This search covers 13 crystals of space group I4/mmm, and the aim is a longitudinal speed of sound of 7.3 km/s within 0.1 km/s. Candidates are calculated one by one with SevenNet-0 in SevenNet 0.13.0.

The table below lists the volume per atom for each candidate, taken from earlier calculations.

| candidate | volume per atom (Å³) |
|---|---|
| Ba2NbO4 | 16.8 |
| ThGeTe | 27.5 |
| AlGa2Co3 | 11.9 |
| Hf2Nb2C3 | 13.5 |
| ThRu2Ge2 | 18.6 |
| Mg6ZnO7 | 9.7 |
| Li2Ta2PbO7 | 12.3 |
| Mg6HgO7 | 10.7 |
| Ba2CaNb4PbO12 | 13.9 |
| Ba2Hf2SO5 | 16.4 |
| Mg6CdO7 | 10.4 |
| Mg5SeS4 | 18.5 |
| Mg4CuS5 | 17.2 |

In earlier results for crystals of space group I4/mmm, the longitudinal speed of sound is mostly lower where the volume per atom is larger. This is used to choose the next candidate. A first calculation, for Ba2NbO4, yields a longitudinal speed of sound of 4.7 km/s. This is too low, so a crystal with a smaller volume per atom is next: Mg6CdO7, with 10.4 Å³. It gives 7.7 km/s. Linear estimation from the last two results suggests a volume per atom of about 11.3 Å³. With 11.9 Å³, AlGa2Co3 is the nearest candidate left. It yields 5.8 km/s. A straight line through the last two results puts the target at a volume per atom of about 10.7 Å³. Of those left, Mg6HgO7 comes nearest (10.7 Å³), and it gives 6.8 km/s. After four runs, the screen ends without a match. Going by the results so far and the rule that guided the search, the wanted crystal should have a volume per atom between 10.4 Å³ and 10.7 Å³, yet none of the untried candidates falls in that range. The closest result was that of Mg6CdO7, with 7.7 km/s.